The aim is to find the biaxial strain in the (100) plane at which ScTaO4 (P2_1) has a density of 6.92 g/cm³, to within 0.02 g/cm³. Calculations were performed with SevenNet-0 using SevenNet 0.13.0. Calculations are available only at the following settings: 0, +1.5, +3 and +4.5 %.

A first calculation at 0 % gives 7.19 g/cm³. As stretching a crystal usually lowers its density, and the value obtained so far was too high, the search continued with +3 %. The result was 6.92 g/cm³. The search therefore ends, having required two runs in total.